Using RPBE in GPAW 26.7.0, calculate the minimum direct gap of 15 crystals that contain indium one by one until one comes to 1.7 eV within 0.1 eV. These calculations use geometries relaxed earlier with PBE. Candidates with their known mean atomic mass:

\begin{tabular}{lrr}
\hline
candidate & structure & mean atomic mass (u) \\
\hline
Al3Ga2InN6 & Cm & 34.94 \\
Sc3InO6 & Cm & 34.57 \\
Sc2InN3 & Immm & 41.13 \\
AlGa2InSe6 & Cm & 75.51 \\
GaInO3 & R3c & 46.51 \\
HfTiInCuO6 & R3 & 50.07 \\
Ga3InN4 & Pm & 47.50 \\
Al5InN6 & P3m1 & 27.81 \\
YScInN3 & P-3m1 & 48.45 \\
GaIn2BiO6 & R3 & 60.43 \\
AlInCu2O4 & P-3m1 & 41.61 \\
GaInP2 & R3m & 61.62 \\
ScAlGaInO6 & R3 & 35.25 \\
GaInP2 & P-4m2 & 61.62 \\
AlIn2Cu3O6 & C2/m & 45.27 \\
\hline
\end{tabular}

Earlier results for crystals that contain indium show that those with a higher mean atomic mass mostly have a smaller minimum direct gap. Used this to choose the next candidate.

Started with Sc3InO6. Its minimum direct gap comes out at 3.7 eV. Too high, so next a crystal with a higher mean atomic mass: GaInP2 (R3m) (mean atomic mass 61.62 u), which gives 0.7 eV. The last two results, joined by a straight line, meet the target at a mean atomic mass of about 52.60 u. Of the remaining crystals, HfTiInCuO6 (50.07 u) is closest. It gives 1.1 eV. From a linear estimate the target should lie at a mean atomic mass of about 32.75 u. The nearest candidate still untried is Al3Ga2InN6, at 34.94 u, which gives 2.0 eV. Linear estimate from the last two results: target near a mean atomic mass of 39.98 u. Closest remaining candidate is Sc2InN3 (41.13 u). Result: 1.7 eV. Match found: this is the crystal that was looked for. Search closed.